Screening crystals that contain indium by density

Among 9 crystals that contain indium, I looked for one with a density of 5.4 g/cm³, within 0.1 g/cm³, calculating the density with PBE+D3 in CP2K 2026.2 for one candidate at a time.

The table below lists the mean atomic mass of each candidate, which was known beforehand:

| candidate | structure | mean atomic mass (u) |
|---|---|---|
| Al2InAs2P | Cm | 58 |
| Al3InSb2P2 | Pm | 63 |
| In3AsP2 | P3m1 | 80 |
| Ga3InSb4 | Amm2 | 101 |
| Al4In8SbAsP10 | Cm | 64 |
| InSb3Te6 | Cm | 125 |
| Ga3InSb2As2 | Cmm2 | 90 |
| CuInS2 | P3m1 | 61 |
| GaIn2P3 | I-4m2 | 65 |

The search was guided by a trend seen in earlier results for crystals that contain indium, namely that a higher mean atomic mass mostly comes with a higher density.

Starting with GaIn2P3, I obtained a density of 4.5 g/cm³. The result being too low, the next candidate was Ga3InSb2As2, which has a higher mean atomic mass (90 u). It gave 5.3 g/cm³. This is the crystal sought. The search took two runs in total.